Which pressure brings Mg2SiO4 (Pnma) to the target mean nearest-neighbour distance?

At which pressure does the mean nearest-neighbour distance of Mg2SiO4 (Pnma) come to 1.7652 Å, within 0.0009 Å? We answer this with PBE calculations in VASP 6.6.1. Calculations are only available at the following settings: 0, 2.5, 5 and 7.5 GPa.

To begin with, we calculate at 0 GPa and get 1.7725 Å.
With the value too high at this point, the physics helps: pressure usually brings the atoms closer together. Following that, the next setting is 2.5 GPa, which gave 1.7658 Å.
That is inside the tolerance for a target of 1.7652 Å, so we stop after two runs.